Crystals of space group P3m1 with a chosen Fermi velocity

Using GPAW 26.7.0 with PBE, the Fermi velocity is calculated for one of 12 crystals of space group P3m1 after another, until one comes within 0.100 ×10⁵ m/s of 3.176 ×10⁵ m/s. Each crystal structure had first been relaxed with PBEsol, and these calculations build on that.

For every candidate, the mean atomic mass is known in advance. Here it is:

```
candidate  mean atomic mass (u)
NbMoN                     67.62
MnFe2Co                   56.39
MnCrAsP                   53.21
FeMoAsP                   64.42
NbWC                      96.25
CrWN2                     65.96
Mn2PCl                    44.08
Mn2PBr                    55.19
CoNiPt                   104.24
Mn2PI                     66.94
BeGeBi2                  124.90
NbMoN2                    54.22
```

The choice here is guided by earlier results for crystals of space group P3m1, where a higher mean atomic mass has mostly come with a higher Fermi velocity.

Starting with Mn2PCl, the calculation gives 1.501 ×10⁵ m/s.

Too low. Moving to a higher mean atomic mass, the next choice is NbMoN (67.62 u), which yields 5.402 ×10⁵ m/s.

From a straight line through the last two points, the target corresponds to a mean atomic mass of roughly 54.19 u. Among the remaining crystals, NbMoN2 with 54.22 u comes closest. It gives 3.172 ×10⁵ m/s.

This is the crystal that was being looked for, so the search ends here.